This section searches 12 films with (11-20) faces for one with an ionisation energy of 5.304 eV, within 0.090 eV, calculating one candidate at a time with PBEsol in SIESTA. All calculations use structures relaxed beforehand with PBE.

For each candidate, earlier calculations provide the band gap:

| candidate | crystal structure | film | band gap (eV) |
|---|---|---|---|
| ZnAlInO4(11-20) | R3m | 4.9 Å | 1.24 |
| KBrO3(11-20) | R3m | 15.1 Å | 4.01 |
| Cs2PtI3Cl3(11-20) | R3m | 16.1 Å | 1.07 |
| MgZrO3(11-20) | R3c | 8.0 Å | 3.67 |
| ZnSiSb2(11-20) | R3m | 4.3 Å | 0.70 |
| LiBC(11-20) | P6_3/mmc | 5.5 Å | 0.76 |
| Ga3AlAs4(11-20) | P3m1 | 10.1 Å | 1.32 |
| ScGaN2(11-20) | P3m1 | 8.5 Å | 1.82 |
| AlGa2Sb3(11-20) | P3m1 | 8.8 Å | 0.76 |
| MgZnO2(11-20) | R3m | 9.8 Å | 1.91 |
| CdSnS3(11-20) | R-3 | 6.6 Å | 1.53 |
| AlGaAsN(11-20) | P3m1 | 5.4 Å | 0.46 |

Earlier results for films with (11-20) faces show that those with a larger band gap mostly also have a higher ionisation energy. This guides the choice of candidates.

The first candidate is LiBC(11-20), with an ionisation energy of 4.136 eV. For MgZnO2(11-20), chosen for its larger band gap of 1.91 eV after a result that was too low, the calculation gives 5.320 eV. That is close enough to 5.304 eV, so the search stops after two runs.